Our aim is to find the pressure at which Sr2TiPbO6 (P4/mmm) has a mean nearest-neighbour distance of 2.1579 Å, within 0.0010 Å. To this end we carry out a series of PBE calculations in VASP 6.6.1. The only settings at which we can run the calculation are 0, 1.5, 3 and 6 GPa.

Starting at 0 GPa, we obtain 2.1645 Å. So far the result is too high. Physics tells us that pressure usually brings the atoms closer together, and following that hint we move to 1.5 GPa, where the value comes out at 2.1579 Å. That falls within the tolerance, so no further runs are needed, and the search is complete after two runs.